Exercise: which of 14 crystals that contain gallium has a formation energy of -1.271 eV/atom, within 0.060 eV/atom? The formation energy is calculated with OFR2 in VASP, one candidate at a time. Each candidate comes with a known mean atomic mass, shown in the table.

```
candidate,mean atomic mass (u)
Nb2GaInO8 (P2),41.5
AlGaSbAs (R3m),73.3
Ga3BP2N2 (P-4m2),38.7
HfZn3Ga3 (R-3m),83.4
AlGaAu2S4 (I-4),77.4
BaMgGa3 (I-4m2),74.2
AlGa4In3As8 (Pm),78.1
AlGaAg2O4 (P-3m1),47.1
GaInAs2 (P3m1),83.6
Ba3GaO (Pm-3m),99.5
Sr3GaO (Pm-3m),69.7
AlGaAg2O4 (P-6m2),47.1
Ca3GaO (Pm-3m),41.2
Al2GaCd3As3Se3 (Cm),76.9
```

For crystals that contain gallium, earlier results link the two properties: a higher mean atomic mass mostly comes with a higher formation energy. This tells us which candidate to try. For AlGaAg2O4 (P-6m2), the first candidate, we get -1.686 eV/atom. This is too low. So we pick a crystal with a higher mean atomic mass: Sr3GaO, with 69.7 u. It gives -1.278 eV/atom. This matches the target of -1.271 eV/atom, so this crystal is the answer.